Searching among crystals of four elements for a chosen minimum direct gap

The search here runs through 10 crystals of four elements, looking for a minimum direct gap of 1.58 eV within 0.10 eV. Each candidate is calculated in turn with PBEsol, using GPAW 26.7.0. Each candidate's formation energy has been calculated before, and the values are listed below.

```
candidate            formation energy (eV/atom)
Ag2GePbO4 (Ama2)                          −0.91
Cs4AgRhC4 (P-3m1)                          0.23
CsTlGe2Cl6 (P4/mmm)                       −1.16
Zr2HfSiO8 (I-4)                           −3.34
BaTi2PbO6 (I4mm)                          −2.77
NaMg4As2P (P4/mmm)                        −0.54
MgPbSeS (P3m1)                            −0.76
AlGa3SbAs3 (Cm)                           −0.28
TaNbIn2O8 (P2)                            −2.36
ZrSiGe2O8 (Cmmm)                          −2.34
```

A useful pattern holds for crystals of four elements in earlier results: a higher formation energy mostly comes with a smaller minimum direct gap. A calculation for AlGa3SbAs3 opens the search and yields 0.35 eV. To bring the value up, a crystal with a lower formation energy is chosen: CsTlGe2Cl6, at −1.16 eV/atom. It gives 0.48 eV. Below the target, then. Next in line is ZrSiGe2O8, chosen for its lower formation energy of −2.34 eV/atom, and it gives 2.11 eV. After three runs, the search ends without a match. Judging by the results so far and the rule that steered the search, the crystal being sought should have a formation energy between −2.34 eV/atom and −1.16 eV/atom, yet none of the untried candidates falls in that range. The nearest result came from ZrSiGe2O8, at 2.11 eV.